Crystals of three elements screened for effective hole mass

The task is to find which of 12 crystals of three elements has an effective hole mass of 1.5 mₑ, within 0.1 mₑ. The effective hole mass is calculated for one candidate at a time with PBE in FLEUR. Values of band gap for each candidate, from earlier calculations, are listed below.

| candidate | band gap (eV) |
|---|---|
| Cs4TlF5 (C2/m) | 4.457 |
| Zn3PbTe4 (P3m1) | 0.793 |
| NaAu3O2 (P-3m1) | 1.368 |
| Na2HCl (R-3m) | 3.973 |
| Y4GaN5 (R-3m) | 0.591 |
| K3IBr2 (P-3m1) | 3.690 |
| RbAu3O2 (P-3m1) | 1.818 |
| GdInN2 (R-3m) | 0.906 |
| KAu3O2 (P-3m1) | 1.736 |
| AlGa2As3 (I-4m2) | 0.630 |
| Al3As2P (Imm2) | 1.478 |
| Sc3GaN4 (R-3m) | 0.551 |

Earlier results for crystals of three elements show that those with a larger band gap mostly have a larger effective hole mass. This guides the choice of candidates.

The first candidate is Y4GaN5. Its effective hole mass comes out as 0.5 mₑ. The result falls short of the target. The next candidate has a larger band gap: NaAu3O2 (1.368 eV), which gives 0.6 mₑ. Below target. Next is RbAu3O2, with a larger band gap (1.818 eV). Result: 0.6 mₑ. Too low. Moving to a larger band gap, the next run is K3IBr2 (band gap 3.690 eV), with a result of 1.5 mₑ. With this result the target of 1.5 mₑ is met. This is the crystal sought.